Here the candidates are 8 crystals of space group R-3m that contain silicon, and the target is a Fermi velocity of 3.89 ×10⁵ m/s within 0.04 ×10⁵ m/s. We compute it with revTPSS in VASP for one crystal at a time. We did not relax the structures again, since they had already been relaxed with r2SCAN.

The mean atomic mass is already known for every candidate and is listed below.

```
candidate,mean atomic mass (u)
NbWSi2,83.23
Mo2SiC,58.00
NbVSi2,50.00
Ta2SiC,100.50
NbMoSi2,61.26
Nb2SiC,56.48
TaNbSi2,82.51
V2SiC,35.49
```

Among crystals of space group R-3m that contain silicon, a higher mean atomic mass has so far mostly gone with a higher Fermi velocity. This guides the choice of the next candidate. The first candidate is Ta2SiC, and its Fermi velocity comes out as 5.24 ×10⁵ m/s. The value exceeds the target, so NbMoSi2, with a lower mean atomic mass of 61.26 u, comes next and gives 3.97 ×10⁵ m/s. A linear estimate from the last two points suggests a mean atomic mass near 58.79 u. The closest remaining candidate is Mo2SiC, at 58.00 u, which gives 3.92 ×10⁵ m/s. So this is the crystal we were looking for.